# Searching crystals that contain bismuth for a target net spin moment per atom

Among 11 crystals that contain bismuth, we seek one whose net spin moment per atom is 0.326 μB within 0.070 μB, calculating candidates one by one with PBEsol in VASP 6.6.1. For each candidate, the mean nearest-neighbour distance is known from earlier calculations and appears in the following table.

| candidate | structure | mean nearest-neighbour distance (Å) |
|---|---|---|
| EuMg2Bi2 | P-3m1 | 2.9976 |
| VRuBi2O6 | P4/mmm | 2.0808 |
| Ca2RuBiO6 | Fm-3m | 2.1553 |
| ScTiAlBiO6 | R3 | 1.9836 |
| FeCoBi2O6 | P4mm | 1.9714 |
| NiSiBi2O6 | R3 | 1.9403 |
| CrFeBi2 | P-3m1 | 2.7226 |
| SmBiTe | P4/nmm | 3.1670 |
| VBiTe4 | P2/m | 2.7420 |
| GdNiBi | half-Heusler | 2.7832 |
| TiAl2BiO6 | R32 | 1.9457 |

Among crystals that contain bismuth, a larger mean nearest-neighbour distance mostly goes with a larger net spin moment per atom, according to earlier results. The search uses this trend to pick the next candidate.

1. The first candidate is ScTiAlBiO6, with a net spin moment per atom of 0.066 μB.
2. Since the result falls short of the target, the next choice is VRuBi2O6, whose mean nearest-neighbour distance of 2.0808 Å is larger. It yields 0.057 μB.
3. VRuBi2O6 does not follow the rule of thumb, since its result lies further from the target. Factors besides the mean nearest-neighbour distance play a part, and the search continues. With the result below the target, the search moves to a larger mean nearest-neighbour distance and takes Ca2RuBiO6 (2.1553 Å), which gives 0.296 μB.

The search therefore ends here, with this crystal as the one sought.